Among 11 crystals of space group Cm, the aim is to find a crystal with a formation energy of -0.29 eV/atom, within 0.06 eV/atom. The calculations use LDA in VASP and treat one candidate at a time.

Earlier calculations provide the volume per atom for every candidate, as listed in the table.

```
candidate     volume per atom (Å³)
Ga2Cd3GeO8                  11.772
AlGa2InAs4                  23.480
Cd6TeSe2S3                  26.527
Ga2Cd3SnO8                  12.462
Al2B3P3N2                   11.641
Cd6Te3SeS2                  28.860
Ru5Mo                       13.442
Ga2Cd3SiO8                  11.423
Zn5CdTe2Se3S                23.798
GaIn3N4                     14.041
SiGeN2O                     12.613
```

Among crystals of space group Cm, a larger volume per atom has mostly gone with a higher formation energy in earlier results, and the search uses this as a guide. The search starts with SiGeN2O, which gives a formation energy of -1.42 eV/atom. The result lies below the target. The next candidate therefore has a larger volume per atom: AlGa2InAs4, at 23.480 Å³, which gives -0.30 eV/atom. This crystal is the one that was looked for, and the search ends after two runs.